Using r2SCAN in the unnamed code, we calculate the substitution energy of 11 bismuth-doped crystals one after another until one reaches 3.0 eV within 0.3 eV.

Earlier calculations report the change in volume per atom of all candidates, and the table below summarises these values.

```
candidate     crystal structure                      defect  change in volume (%)
NiCu2SnSe4                  I-4  Bi-doped, cell of 32 atoms                 1.049
CdSbS2Br                   C2/m  Bi-doped, cell of 30 atoms                 3.523
Hg4TeSe3                   P3m1  Bi-doped, cell of 32 atoms                 2.147
Hg2SeS                     P3m1  Bi-doped, cell of 32 atoms                 2.410
SiGeSn2                    P3m1  Bi-doped, cell of 32 atoms                 1.234
Mg2SiO4                   P-3m1  Bi-doped, cell of 42 atoms                 3.802
Zn7TeSe2S4                  R3m  Bi-doped, cell of 42 atoms                 2.388
SrSnB2O6                    R-3  Bi-doped, cell of 40 atoms                 2.617
Ge2Sn4Te3Se3                 Pm  Bi-doped, cell of 24 atoms                -0.620
Mg3Zn2O5                 I4/mmm  Bi-doped, cell of 50 atoms                 5.082
Sr3SnO                    Pm-3m  Bi-doped, cell of 35 atoms                 0.007
```

In earlier results for bismuth-doped crystals, the substitution energy is mostly higher where the change in volume per atom is larger. This guides which candidate we examine next. A first calculation for Bi-doped Hg4TeSe3 gives 0.8 eV. Being below the target, this points to a crystal with a larger change in volume per atom, and Bi-doped Mg2SiO4, at 3.802 %, yields 8.2 eV. The straight line through the last two results meets the target at a change in volume per atom of about 2.639 %, so Bi-doped SrSnB2O6, with 2.617 %, comes next. It gives 3.2 eV. This crystal meets the requirement, and no further candidates need checking.